Which of the point defects in crystals that contain tellurium has the wanted defect formation energy

We seek, among 11 point defects in crystals that contain tellurium, a crystal with a defect formation energy of 1.61 eV. A deviation of 0.06 eV is accepted. Each candidate is calculated separately with PET-OMAD-S, using UPET. For each candidate, the maximum shift of a host atom has already been calculated. We collect these values here.

```
candidate   crystal structure                                                                    defect  max. shift of a host atom (Å)
Ga2GeTe4                    –                        Te vacancy (next to 6 Ga), sheet, cell of 27 atoms                           0.33
Cd4TeSe2S                  Pm  Cd interstitial, −1% biaxial strain in the (001) plane, cell of 33 atoms                           0.14
Mo5Te2Se8                   –                  Te-on-Se antisite (site 4 of 8), sheet, cell of 30 atoms                           0.06
Pb4Te2SeS                C2/m                                        S-on-Se antisite, cell of 32 atoms                           0.07
HgZnTe2                  P3m1                                              Hg vacancy, cell of 35 atoms                           0.43
NbTe2                    C2/m                                Te vacancy (site 3 of 3), cell of 26 atoms                           0.18
GeSn4Te4Se                R3m                         Ge-on-Sn antisite (site 4 of 4), cell of 30 atoms                           0.12
TiZnTe4                  P2/m                                Te vacancy (4-fold site), cell of 23 atoms                           0.59
CdPbTe2                  R-3m                                       Cd-on-Pb antisite, cell of 28 atoms                           0.13
Sb4Te5Se                    –               Sb vacancy (next to 2 Se and 4 Te), sheet, cell of 19 atoms                           2.59
Ir3Te4Se4                 P-1                         Ir-on-Te antisite (site 2 of 2), cell of 33 atoms                           0.33
```

The choice is guided by a trend. For point defects in crystals that contain tellurium, those with a larger maximum shift of a host atom mostly show a higher defect formation energy.

The first candidate is the Ir-on-Te antisite in Ir3Te4Se4. Its defect formation energy comes out as 2.35 eV.

Too high. We move to a smaller maximum shift of a host atom and select the S-on-Se antisite in Pb4Te2SeS, with 0.07 Å. There the value is 0.02 eV.

A straight line through the last two results puts the target at a maximum shift of a host atom of about 0.25 Å. Of the remaining candidates, the Te vacancy in NbTe2 comes nearest, at 0.18 Å. It gives 1.88 eV.

This is too high. The next candidate should have a smaller maximum shift of a host atom. We take the Ge-on-Sn antisite in GeSn4Te4Se, with a maximum shift of a host atom of 0.12 Å. It gives 0.44 eV.

The value is too low. A larger maximum shift of a host atom is called for, so the Cd interstitial in Cd4TeSe2S comes next (0.14 Å). The result is 1.61 eV.

This crystal meets the requirement, and the search ends.